**Search among crystals that contain niobium for a wanted density of states near the Fermi level**

The question was which of 13 crystals that contain niobium would give a density of states near the Fermi level of 0.453 states/eV per atom, with a tolerance of 0.030 states/eV per atom. Candidates were calculated one after the other with PBEsol in Quantum ESPRESSO. Before the search began, we collected the volume per atom of each candidate from earlier calculations, as shown in the table.

| candidate | structure | volume per atom (Å³) |
|---|---|---|
| TaNbC2 | Pmma | 10.94 |
| NbPd3 | I4/mmm | 15.00 |
| Zr3NbC4 | R-3m | 12.24 |
| NbCr2MoN4 | P3m1 | 9.05 |
| TaNb | Cmmm | 17.56 |
| Zr2Hf2NbN5 | R-3m | 11.36 |
| TiNb2Al | P4/mmm | 16.64 |
| TaNb3P4 | C2/m | 15.89 |
| Ti2NbPbO6 | P4/mmm | 11.40 |
| NbGaP | P-62m | 15.38 |
| NbRe | Cmme | 15.91 |
| HfNb2CN2 | Immm | 11.01 |
| TaNbC2 | Pmm2 | 11.32 |

For crystals that contain niobium, earlier results had shown that the volume per atom and the density of states near the Fermi level mostly rose together, with a larger volume per atom giving a higher density of states near the Fermi level. We relied on this when choosing.

TaNb3P4 was taken first, and its density of states near the Fermi level came out at 0.704 states/eV per atom. With the result too high, we chose NbPd3, whose volume per atom of 15.00 Å³ was smaller. Its calculation gave 0.465 states/eV per atom. This was the crystal we had been looking for, and the search ended there.